Target: a formation energy of −2.110 eV/atom, within 0.090 eV/atom. Candidates: 9 crystals that contain aluminium. Method: PBE in VASP, one calculation at a time.

Each candidate has a known mean nearest-neighbour distance from earlier work. The values are these:

| candidate | mean nearest-neighbour distance (Å) |
|---|---|
| Al2Ru (antifluorite) | 2.54 |
| Ta2AlGa (Cmmm) | 2.83 |
| AlGaSnO5 (P2/m) | 1.91 |
| AlNiPdBi (Pmn2_1) | 2.60 |
| NbAlC2 (P6_3mc) | 2.01 |
| BaAl2B2O7 (R32) | 1.57 |
| MgAlGaSe4 (R3m) | 2.50 |
| AlCo (Imma) | 2.45 |
| AlTl3 (P4/mmm) | 3.24 |

In crystals that contain aluminium, the formation energy is mostly higher where the mean nearest-neighbour distance is larger. Earlier results show this, and we use it to choose.

1. First candidate: AlTl3, giving 0.144 eV/atom.
2. Too high. Next comes a crystal with a smaller mean nearest-neighbour distance, NbAlC2 (2.01 Å). Result: 0.032 eV/atom.
3. The last result is too high. So a crystal with a smaller mean nearest-neighbour distance is next: BaAl2B2O7, with 1.57 Å. It gives −2.865 eV/atom.
4. Too low. Next comes a crystal with a larger mean nearest-neighbour distance, AlGaSnO5 (1.91 Å). Result: −2.115 eV/atom.

This is the crystal that was sought.